The question addressed is which biaxial strain in the (001) plane gives HfTi3Si6Ge2 (P2) a density of 5.70 g/cm³ to within 0.01 g/cm³. The answer comes from a series of PBE calculations in GPAW 26.7.0. Runs are possible only at the following settings: -0.75, 0, +0.75 and +1.5 %.

The first run, at 0 %, gives 5.77 g/cm³. The value obtained so far is too high. Because stretching a crystal usually lowers its density, the search moves to +1.5 %, which gives 5.63 g/cm³. From the last two points, a linear estimate places the target at roughly +0.75 %. The run at +0.75 %, the closest setting on offer, returns 5.70 g/cm³. This result lies within the tolerance around the target of 5.70 g/cm³, so the search stops here after three runs.

The following table gathers the runs from the preceding steps, kept in the order in which they were made.

```
strain (%)  density (g/cm³)
0                      5.77
1.5                    5.63
0.75                   5.70
```